Search for a target band gap among crystals of space group I4/m

The question is which of 10 crystals of space group I4/m has a band gap of 3.338 eV, within 0.100 eV. The band gap is calculated with PBEsol in GPAW, one candidate at a time. For each candidate, the formation energy had already been calculated. These values are as follows.

```
candidate,formation energy (eV/atom)
HfPbO3,-2.4812
Al4Pt,-0.3755
Zr4HfO10,-3.5067
Ca2HfPbO6,-2.5307
K4NaCl5,-1.9607
Sr2ScVO6,-3.0315
Ba2CaWS6,-1.4340
Ag4TeS5,-0.0393
Ba2CuMoSe6,-0.8794
Ca2RuSnO6,-2.0194
```

The choice was guided by earlier results for crystals of space group I4/m, in which a higher formation energy usually accompanied a smaller band gap.

A calculation for Ag4TeS5, the first candidate, yields 0.000 eV. Since the value falls short of the target, the next candidate is Ca2RuSnO6, whose formation energy is lower at -2.0194 eV/atom. Its result is 0.000 eV. This is too low, so a crystal with a lower formation energy is taken next: Zr4HfO10, with a formation energy of -3.5067 eV/atom. It gives 3.361 eV. This crystal is therefore the one that was sought, and the search ended there.